I searched for the biaxial strain in the plane normal to [001] that gives MgSe (rock salt) a pressure of −1.8 GPa, accepting a deviation of 0.1 GPa. All runs used PBE with the unnamed code. Please keep in mind that only -3, -2.5, -2, -1.5, -0.5, +0.5, +1, +1.5, +2, +2.5 and +3 % can be computed. Intermediate settings are not accessible.

At −2.5 %, the calculation gives 2.5 GPa. At this point the result is too high. It is known that stretching a crystal lowers the pressure in it, so the search moves to −1.5 %. This gives 1.4 GPa. Drawing a straight line through the two most recent points puts the target near +1.41 %, so the next run is at +1.5 %, the closest setting available, and it yields −1.2 GPa. Linearly, the target would be reached at about +2.19 %. The nearest setting available is +2 %, and it yields −1.5 GPa. A straight line through the last two runs reaches the target at about +2.50 %. The nearest available setting is +2.5 %, which gave −1.8 GPa. This agrees with −1.8 GPa within the tolerance, so no further runs are needed.